Which of the crystals with the Heusler structure reaches the wanted density of states near the Fermi level?

This page follows a search among 13 crystals with the Heusler structure for a density of states near the Fermi level of 0.17 states/eV per atom, within 0.04 states/eV per atom. Each candidate gets its own PW91 calculation in VASP 6.6.1.

The known mean atomic mass of every candidate appears in the following table.

```
candidate  mean atomic mass (u)
VFe2Si                       48
RbTl2Bi                     176
AlCu2Ru                      64
VCo2Si                       49
LiGa2Ir                      85
LiMg2Ag                      41
VCo2Sn                       72
LiGa2Ru                      62
LiGa2Pt                      85
AlCu2Pt                      87
ZrAlCu2                      61
KTl2Bi                      164
LiGa2Rh                      62
```

Earlier results for crystals with the Heusler structure suggest a rule of thumb. If the mean atomic mass is higher, the density of states near the Fermi level is mostly lower, and this steers the search.

We start with LiMg2Ag, which gives 0.34 states/eV per atom. Since the value is too high, we try LiGa2Ru, which has a higher mean atomic mass (62 u). It gives 0.43 states/eV per atom. Contrary to the rule of thumb, the value for LiGa2Ru lies further off, so the mean atomic mass is not the whole story. Since the value is too high, we try AlCu2Pt, which has a higher mean atomic mass (87 u). It gives 0.33 states/eV per atom. Too high, so we pick KTl2Bi, with a higher mean atomic mass of 164 u, and get 0.13 states/eV per atom. So this crystal is the one we look for, found after four runs.